I have 13 crystals of space group I-4m2 to choose from and want one with a volume per atom of 36.635 Å³, within 0.600 Å³. The volume per atom is calculated with PET-OMat-S in UPET 0.3.1, candidate by candidate. For every candidate I already know the mean atomic mass, as the following table shows.

```
candidate  mean atomic mass (u)
BaMgTa2N4                    72
Hf2WSiO8                     58
Si2PbC3                      50
BaGaCuP2                     67
MgZn4O5                      37
MgHg4Te5                    146
SrGaCuP2                     57
CaGaCuP2                     47
TaGaCu4O8                    45
In5SbP4                      82
In2BP3                       56
Hf2SiGeO8                    49
Ga3Sb2As                     88
```

Within crystals of space group I-4m2, the earlier data show that a higher mean atomic mass usually means a larger volume per atom. This guides which crystal I look at next.

I begin the search with Ga3Sb2As and obtain a volume per atom of 27.892 Å³. The value falls short of the target, so I move to MgHg4Te5, whose mean atomic mass of 146 u is higher. The calculation gives 36.482 Å³. With this crystal I have found the one with 36.635 Å³, after two runs in all.